Task: find the biaxial strain in its plane at which the band gap of Al2BN3 (single layer) reaches 3.145 eV, within 0.010 eV. Calculations with PBE in GPAW 26.7.0. Runs are available only at -2, -1, 0, +1 and +2 %.

At 0 %: 3.221 eV.

Too high. One run does not show the direction, so a second run at +2 %: 3.071 eV.

A line through the last two results gives about +1.0 %. Nearest setting is +1 %, result 3.151 eV.

The result is close enough to 3.145 eV. Search ends.